Films with (11-20) faces: looking for a suitable net spin moment per atom

I looked for one of 12 films with (11-20) faces with a net spin moment per atom of 0.35 μB within 0.06 μB, calculating the candidates one by one with r2SCAN in VASP. Bear in mind that the structures were relaxed with a different method, PBE, before these runs.

Earlier calculations already give us the density of states near the Fermi level for every candidate, listed here:

| candidate | crystal structure | film | DOS within 0.2 eV of the Fermi level (states/eV per atom) |
|---|---|---|---|
| AlCoAg(11-20) | P3m1 | 5.6 Å | 0.4 |
| CoNiPd(11-20) | P3m1 | 3.9 Å | 0.9 |
| TiIn(11-20) | WC type | 9.3 Å | 0.7 |
| PrHg2(11-20) | P6/mmm | 5.1 Å | 1.6 |
| CdNiSe2(11-20) | R3m | 6.1 Å | 0.5 |
| FeNi(11-20) | R-3m | 7.6 Å | 0.9 |
| Co2Pd(11-20) | CdI2 type | 3.9 Å | 0.9 |
| FePd(11-20) | R-3m | 5.4 Å | 0.7 |
| CoCu(11-20) | R-3m | 7.5 Å | 0.6 |
| Ti5Se2S3(11-20) | – | 8 Å, Se at the surface | 0.3 |
| FeCo(11-20) | WC type | 7.5 Å | 0.6 |
| Co2Ir(11-20) | CdI2 type | 6.6 Å | 1.0 |

For films with (11-20) faces, previous results suggest that where the density of states near the Fermi level is higher, the net spin moment per atom is mostly larger too. I let that guide the search. The first candidate was CoCu(11-20), with a net spin moment per atom of 0.91 μB. That is too high, so the next candidate had a lower density of states near the Fermi level: Ti5Se2S3(11-20), at 0.3 states/eV per atom. It gave 0.37 μB. So this is the crystal in question, and the search ended after two runs.